There are 13 crystals that contain oxygen to choose from, and the one wanted has a Young's modulus of 177.4 GPa, to within 6.0 GPa. Its Young's modulus is found by calculations with SevenNet-l3i5 in SevenNet, done for one candidate after another. The table below lists the formation energy of each candidate, taken from earlier calculations.

| candidate | structure | formation energy (eV/atom) |
|---|---|---|
| Mg2ZnGeO4 | P4mm | −1.824 |
| MgZn6CdO8 | Cm | −1.521 |
| SnPbTeO2 | I4mm | −0.919 |
| Sr2HfPbO6 | Fm-3m | −2.497 |
| HfO2 | rutile | −3.534 |
| Nb3SnPb2O9 | P4/mmm | −1.885 |
| BaPbO3 | cubic perovskite | −1.682 |
| AlGaCu2O4 | Imm2 | −1.701 |
| NbAlO4 | I4_1/a | −2.659 |
| KLaSn2O6 | P4/mmm | −2.120 |
| Sc3InO6 | Cm | −2.977 |
| Ce3ZrO8 | Pm-3m | −3.394 |
| AlInCu2O4 | C2/m | −1.560 |

Among crystals that contain oxygen, the Young's modulus has mostly been found to decrease as the formation energy becomes higher in earlier results, so this helped decide which candidate to try next. The first calculation is for Mg2ZnGeO4 and gives 50.8 GPa. The value is too low. The next choice is therefore HfO2, which has a lower formation energy of −3.534 eV/atom, and its result is 252.0 GPa. A straight line through the two latest results points to a formation energy near −2.900 eV/atom. The remaining candidate closest to this is Sc3InO6 (−2.977 eV/atom). The calculation yields 126.6 GPa. The last two results give a straight line. The target lies at a formation energy of about −3.203 eV/atom. Of the candidates left, Ce3ZrO8 is closest (−3.394 eV/atom). It gives 199.9 GPa. At this point the search has to end. The results so far, read together with the rule we followed, point to a formation energy somewhere between −3.394 eV/atom and −2.977 eV/atom, but there is no candidate left to try in that interval. Of the four runs, the one for Ce3ZrO8 came nearest, giving 199.9 GPa.